# Finding the strain along [1-100] under uniaxial stress that gives MgZn3O4 (P3m1) a prescribed transverse strain

At what strain along [1-100] under uniaxial stress does the transverse strain of MgZn3O4 (P3m1) come to -0.60 %? A result within 0.06 % is accepted, and each run is made with LDA in VASP 6.6.1. Calculations can be carried out at the following settings only: -1.6, -0.8, +0.8 and +1.6 %.

A starting value of -0.30 % is obtained at +0.8 %. It is known that a crystal that is stretched in one direction usually shrinks across it. With the current value too high, the setting is therefore moved to +1.6 %, and -0.60 % is obtained. This is within the tolerance, and the search is ended.